This section finds the pressure that gives NiSi2 (fluorite) a density of 5.051 g/cm³. The tolerance is 0.010 g/cm³. PBEsol calculations in the unnamed code are used. The choice of setting is limited to 0, 2, 4, 6 and 8 GPa.

First run: 4 GPa, giving 4.993 g/cm³.

The current result is too low. It is known that pressure raises the density. This points to 6 GPa, which gives 5.048 g/cm³.

This value is within the tolerance of the target. The search took two runs in total.